This search goes through 12 crystals of space group Pmn2_1, calculating the mean nearest-neighbour distance of each in turn with MACE-MPA-0 in MACE, until one reaches 1.943 Å within 0.040 Å. Known values of mean atomic mass for the candidates are as follows.

```
candidate,mean atomic mass (u)
ZrSiSnC,63
TaCrO4,49
ZrTiSi2,49
VNiAs2,65
CdSO4,35
NiPdSi2,55
InHO2,37
Cr2AsP,52
PdPtGe2,112
HfTiSi2,71
AlGaInSb3,96
VWO5,45
```

Among crystals of space group Pmn2_1, earlier results show that a higher mean atomic mass mostly goes with a larger mean nearest-neighbour distance, and the choice follows this. Starting with VNiAs2 gives 2.414 Å. With the value too high, InHO2 is tried next for its lower mean atomic mass of 37 u. Result: 1.448 Å. From the last two results, a straight line points to a mean atomic mass near 51 u. Running Cr2AsP, at 52 u, gives 2.369 Å. Linear estimate: a mean atomic mass near 45 u. The closest remaining candidate is VWO5 at 45 u, which yields 1.837 Å. Since the result falls short of the target, TaCrO4 follows, with a higher mean atomic mass of 49 u, and yields 1.942 Å. With a result matching 1.943 Å, this crystal is the one looked for. It took five runs.